Question: at which biaxial strain in the (0001) plane does GePb2S3 (P-3m1) reach an in-plane stress of -2.29 GPa, to within 0.20 GPa? The answer comes from PBE calculations run in VASP. We only have calculations at -2.4, -1.2, +1.2 and +2.4 %, so those are the settings to choose from.

The search begins at +1.2 %, with a result of 1.02 GPa. The value so far is too high. Since more stretching needs more tensile stress, the next setting to try is -1.2 %, which gives -1.08 GPa. Going by a straight line through the last two runs, the target should be at about -2.6 %. Running at the nearest setting, -2.4 %, gives -2.21 GPa. That counts as a match for the target, and the search ends here after three runs.